The question addressed here is which of 10 crystals that contain tin has a Young's modulus of 45.9 GPa, within 7.0 GPa. The Young's modulus is calculated for one candidate at a time with PBE in the unnamed plane-wave code.

The mean nearest-neighbour distances of the candidates are known from previous calculations and are given below.

```
candidate          structure  mean nearest-neighbour distance (Å)
MnSn3Te4               Pm-3m                               3.1405
Ni2AuSn             P4_2/mmc                               2.6691
Ba3ZrSn2O9             P-3m1                               2.2618
Sn3P4                 P6_3/m                               2.5448
BaSnO3      cubic perovskite                               2.2610
Sn3N4                 P6_3/m                               2.0515
CuSn4                   Ccce                               2.8058
Si5Sn                   Amm2                               2.3979
SnSiO4                  Cmmm                               1.8534
Si3Sn2                  Imm2                               2.5357
```

Among crystals that contain tin, previous calculations indicate that a larger mean nearest-neighbour distance generally accompanies a lower Young's modulus. The search is directed accordingly.

The initial candidate, Sn3N4, gives a value of 93.3 GPa. The value lies above the target. The next candidate is therefore BaSnO3, with a larger mean nearest-neighbour distance of 2.2610 Å, and its calculation yields 217.6 GPa. For BaSnO3, the result moved away from the target in spite of the rule of thumb. Evidently the mean nearest-neighbour distance is not all that matters, and further candidates are considered. As the result is too high, CuSn4 is chosen next, its mean nearest-neighbour distance of 2.8058 Å being larger. It produces 41.2 GPa. With this value the search is complete, as this crystal meets the requirement.